Objective: find the pressure at which the change in volume per atom of ReWSe2S2 (P3m1) reaches -6.1 %, within 0.3 %. Method: PBE+D3(BJ) calculations in VASP 6.6.1. The accessible settings are limited to 1.5, 3, 4.5 and 6 GPa.

The search starts at 3 GPa, which gives -4.6 %. The result is above the target. A second run at 6 GPa is needed to see which way to go, and it gives -7.8 %. By a linear estimate, the target lies at about 4.4 GPa. Running at the nearest available setting, 4.5 GPa, gives -6.3 %. This is within tolerance of the target, and the search ends.

The runs are summarized below in the sequence in which they were carried out.

\begin{tabular}{lr}
\hline
pressure (GPa) & change in volume (\%) \\
\hline
3 & -4.6 \\
6 & -7.8 \\
4.5 & -6.3 \\
\hline
\end{tabular}